## The effective electron mass of crystals of space group Cm that contain nitrogen and the search for a match

Among 9 crystals of space group Cm that contain nitrogen, we seek one whose effective electron mass is 0.8 mₑ, within 0.1 mₑ. Calculations with mBJ in VASP check the candidates one at a time. The atom positions and cell shapes come from an earlier relaxation with PBE.

The band gap of every candidate is already known from earlier calculations. Here they are.

| candidate | band gap (eV) |
|---|---|
| ScAl4GaIn2N8 | 2.877 |
| HfSiN2O | 4.509 |
| ScAlN2 | 3.858 |
| Al2GaIn2N5 | 2.042 |
| ScAlGa6In4N12 | 1.630 |
| TiSiN2O | 2.968 |
| YAlGaN3 | 3.474 |
| AlGaIn6N8 | 1.174 |
| ZrSiN2O | 3.828 |

For crystals of space group Cm that contain nitrogen, earlier results point one way. When the band gap is larger, the effective electron mass is mostly larger too. That helps decide which candidate to try.

The search begins with Al2GaIn2N5. The calculation gives 0.2 mₑ. The result is below the target. We turn to a crystal with a larger band gap: ScAl4GaIn2N8, at 2.877 eV. Its result is 0.3 mₑ. Too low. YAlGaN3 has a larger band gap, namely 3.474 eV, so it comes next. It gives 0.8 mₑ. This is the crystal the search was looking for.